We want the biaxial strain in the (001) plane at which Ca3FeCu2O6 (P4/mmm) has a volume per atom of 11.87 Å³, give or take 0.01 Å³. To find it we run PBEsol calculations with VASP. We're limited here, because the only settings available for a run are 0, +0.5, +1 and +1.5 %.

First we try 0 %. That gives 11.59 Å³. The value so far is too low, and since stretching a crystal usually gives it more volume, the next setting to try is +1 %, which gives 11.77 Å³. From the last two runs, a straight line suggests about +1.56 %. So +1.5 % is next, being the nearest we have, and it comes out at 11.86 Å³. That is close enough, and with three runs made the search is finished.